**Search among sheets that contain tellurium for a target interlayer binding energy**

Among 13 sheets that contain tellurium, one with an interlayer binding energy of 0.5707 J/m², within 0.0100 J/m², was sought. Each candidate was calculated in turn with PBE+D3(BJ) in VASP 6.6.1.

Each candidate's layer spacing, known from previous calculations, is shown in the table below.

```
candidate                              form  layer spacing (Å)
Sb2Te2Se               parallel, Se over Te              10.85
VTe2          parallel, Te over a deeper Te               6.50
TiTe2                  parallel, Te over Te               7.29
InSbTe3    turned 180°, Te over a deeper Te               9.91
ScSbTeSe2              parallel, Te over Sb               9.82
Ga2TeSe             turned 180°, Te over Ga               8.17
In2Te3                 parallel, Te over Te              10.77
MnBi2Te4               parallel, Te over Te              14.59
ZrTeSe              turned 180°, Te over Zr               6.68
InTe          turned 180°, Te over a hollow               8.60
BiSbTe2S               parallel, Te over Te              10.76
ScInTe2S    turned 180°, S over a deeper Te               9.36
MoTeS               turned 180°, Te over Mo               6.45
```

Previous results for sheets that contain tellurium indicated that the interlayer binding energy mostly fell as the layer spacing rose, those with a larger layer spacing having a lower interlayer binding energy. The search followed this.

The calculation for Sb2Te2Se, taken first, gave 0.2428 J/m². The value was below the target. A smaller layer spacing was needed, and MoTeS, at 6.45 Å, gave 0.5767 J/m². This one fell within the tolerance and was taken as the result of the search for 0.5707 J/m².